The question here is which biaxial strain in its plane gives WMoS4 (single layer) a minimum direct gap of 1.74 eV, within 0.01 eV. We calculate the minimum direct gap with r2SCAN, using GPAW. We first relax all structures with PBE and then carry out the calculations on them. For this question, the available settings are -1.5, -0.75, 0, +0.75 and +1.5 %, and we cannot compute any values in between.

We start at 0 % and obtain 1.82 eV. We are above the target but cannot yet tell which way to go, so we run at −1.5 % as well. This gives 1.95 eV. The last two runs suggest, by a straight line, that the target lies at about +0.92 %. We therefore run at +0.75 %, the closest available choice, and get 1.74 eV. This lies within the tolerance of the target, so the search ends after three runs.